This memo reports a search among 11 crystals that contain tungsten for one with a density of 17.35 g/cm³, to within 0.20 g/cm³. Candidates are calculated one after another with r2SCAN+SOC using the unnamed plane-wave code. Listed below is the mean atomic mass of each candidate, known in advance.

| candidate | mean atomic mass (u) |
|---|---|
| W3Mo (Cmmm) | 161.9 |
| Ta2W3C5 (P-6m2) | 97.3 |
| WMo (Fd-3m) | 139.9 |
| AlWMo2 (P4_2/mmc) | 100.7 |
| Ta4W (I4/m) | 181.5 |
| AgRu2W (Heusler) | 123.5 |
| Ti3Zn2W (P4/mmm) | 76.4 |
| Ti4W5 (P-3m1) | 123.4 |
| Ta3AgPtW3 (Pmmm) | 174.7 |
| TaWCN (Pmm2) | 97.7 |
| TaWMo2N2 (P4mm) | 97.5 |

Within crystals that contain tungsten, the mean atomic mass and the density have tended to rise together: those with a higher mean atomic mass mostly have a higher density. This informs the choice.

Starting with AlWMo2 gives a density of 11.00 g/cm³. Next, Ta3AgPtW3, picked for its higher mean atomic mass of 174.7 u because the last value was too low. It returns 17.48 g/cm³. Target of 17.35 g/cm³ met. This crystal is the one the search was after.